# Finding a crystal with a chosen density among crystals of space group I-42d

Problem: among 8 crystals of space group I-42d, find one with a density within 0.1 g/cm³ of 4.4 g/cm³. Method: LAK, in VASP 6.6.1, calculating one candidate after another. The table below lists the candidates with their mean atomic mass, which is already known.

```
candidate  mean atomic mass (u)
CdSnP2                       73
AlAuTe2                     120
ZnGeAs2                      72
CdGeP2                       62
GeSe2                        77
CdPbP2                       95
GaAuTe2                     130
CdSiP2                       51
```

Earlier calculations on crystals of space group I-42d show that the density mostly increases with the mean atomic mass. This rule, which we apply only to crystals of space group I-42d, guides the choice.

We start with GaAuTe2. The calculation gives 6.8 g/cm³. We are above the target, so we move to CdGeP2, with a lower mean atomic mass of 62 u. Its result is 4.4 g/cm³. We have found the crystal we were looking for, which ends the search.